## Selecting from crystals that contain tungsten a crystal with a chosen minimum direct gap

Among 10 crystals that contain tungsten, we look for one whose minimum direct gap is 1.30 eV, to within 0.04 eV. Each candidate is calculated in turn with rev-vdW-DF2, using CP2K 2026.2.

The table below lists the volume per atom of each candidate, as known from earlier calculations.

| candidate | volume per atom (Å³) |
|---|---|
| W2SeS3 (Cm) | 18.7 |
| WMoTe2S2 (Cm) | 22.7 |
| WMoTe3S (P3m1) | 24.0 |
| WSeS (P3m1) | 19.5 |
| WSiO5 (Pm) | 13.1 |
| WMoSe2S2 (R3m) | 19.4 |
| WO2 (P6_3/mmc) | 11.4 |
| W4Se5S3 (P3m1) | 19.8 |
| WO2 (R3m) | 11.3 |
| W4Te7S (Cm) | 25.6 |

Among crystals that contain tungsten, a larger volume per atom has mostly gone together with a smaller minimum direct gap in earlier results, and the search makes use of this.

Starting with W4Se5S3, we find a minimum direct gap of 1.12 eV.

To bring the value up, we move to a smaller volume per atom and take WMoSe2S2, at 19.4 Å³. The calculation gives 1.46 eV.

Since the value is too high, the next candidate is WSeS, with a larger volume per atom of 19.5 Å³. Its result is 1.17 eV.

After three runs, the search stops here with nothing found. Read together with the rule that guided the choice of candidates, the results place the volume per atom of the wanted crystal between 19.4 Å³ and 19.5 Å³. No candidate that remains untried has a volume per atom in that interval, and the nearest value obtained was 1.17 eV, for WSeS.